### A crystal with a chosen Debye temperature among crystals that contain molybdenum

The task is to find, among 15 crystals that contain molybdenum, a crystal whose Debye temperature is 694.6 K within 20.0 K. Calculations with PET-OMat-S in UPET treat one candidate after another.

For each candidate, the volume per atom is already known from previous calculations:

\begin{tabular}{lrr}
\hline
candidate & structure & volume per atom (Å³) \\
\hline
NbMoN2 & P-3m1 & 10.56 \\
W3MoO12 & R-3 & 14.23 \\
Cu3Mo2 & P4/nmm & 13.44 \\
Mg4MoN4 & P-43m & 12.84 \\
TiNbAlMo & F-43m & 16.54 \\
PdMoSi2 & P4/mmm & 14.17 \\
ZrMoN2 & P-6 & 11.83 \\
TaMo & Cmmm & 16.91 \\
WMoN2 & P4/mmm & 10.35 \\
Ta3MoC4 & Pm-3m & 11.03 \\
ZrNb3Mo2C3 & P3m1 & 14.08 \\
ZrCrMo4N6 & P3m1 & 10.19 \\
NbRuMo2 & Heusler & 15.91 \\
TiMo2 & I4/mmm & 15.84 \\
NbNi6Mo & P2\_1/m & 12.08 \\
\hline
\end{tabular}

Within crystals that contain molybdenum, earlier results link a larger volume per atom to a lower Debye temperature in most cases. This points the search to the next candidate.

The calculation for NbNi6Mo, the first candidate, gives 448.0 K.

The result is below the target. We turn to ZrCrMo4N6, whose volume per atom is smaller at 10.19 Å³, and obtain 702.9 K.

The search stops here, since this crystal meets the requirement. It took two runs.